This search varies the strain along [001] under uniaxial stress for TaAl3 (I4/mmm) until its Fermi velocity comes within 0.01 ×10⁵ m/s of 3.43 ×10⁵ m/s. Each run uses PBE in VASP 6.6.1. Runs are possible only at -2, -1, 0, +1 and +2 %.

The first run, at 0 %, gives 3.47 ×10⁵ m/s.

That is too high. One run does not show which way to go, so a second run follows at -1 %. It gives 3.44 ×10⁵ m/s.

That is within the tolerance. The search ends after two runs.